**Finding the biaxial strain in the (0001) plane for a target mean nearest-neighbour distance in Al2Se3 (R3)**

The task is to find the biaxial strain in the (0001) plane that gives Al2Se3 (R3) a mean nearest-neighbour distance of 2.3579 Å. The result may differ from the target by 0.0005 Å. Each run uses PBEsol in VASP. The only settings that can be computed are 0, +0.75, +1.5 and +2.25 %.

The first setting tried is 0 %. The calculation gives 2.3549 Å. The current value is too low. From physics, stretching a crystal usually moves its atoms apart. The search therefore moves to +0.75 %. This run gives 2.3580 Å. The result lies within the tolerance. The search took two runs in total.